The aim is to find the pressure giving GaBPN (P3m1) a lattice parameter a of 3.117 Å, accurate to 0.005 Å. Each run is a PBE calculation in Quantum ESPRESSO. Only the settings 0, 5, 10 and 15 GPa are available for runs.

Starting at 0 GPa, the result is 3.208 Å. So far the result is too high, and we know that pressure usually shortens the lattice parameters. That points to 10 GPa as the next setting. It gives 3.145 Å. Drawing a straight line through the last two results puts the target at roughly 14.4 GPa. We therefore run at 15 GPa, the closest setting available, and get 3.118 Å. This meets the target of 3.117 Å within the tolerance, so no further runs are needed.